Runs with PBE+D3(BJ) in GPAW determine at which biaxial strain in the (0001) plane the mean nearest-neighbour distance of ZrHfSeS3 (P3m1) equals 2.5962 Å, within 0.0010 Å. The available runs cover 0, +1.2, +2.4 and +3.6 % and no other settings.

Starting at 0 %, the calculation gives 2.5684 Å.

The value so far is too low. Since stretching a crystal usually moves its atoms apart, the search moves to +1.2 %, which gives 2.5775 Å.

The last two runs, joined by a straight line, point to roughly +3.7 %. At +3.6 %, the nearest available setting, the result is 2.5961 Å.

After three runs, the setting +3.6 % gives 2.5961 Å and so meets the target.

The runs described above appear below in the order in which they were carried out.

| strain (%) | mean nearest-neighbour distance (Å) |
|---|---|
| 0 | 2.5684 |
| 1.2 | 2.5775 |
| 3.6 | 2.5961 |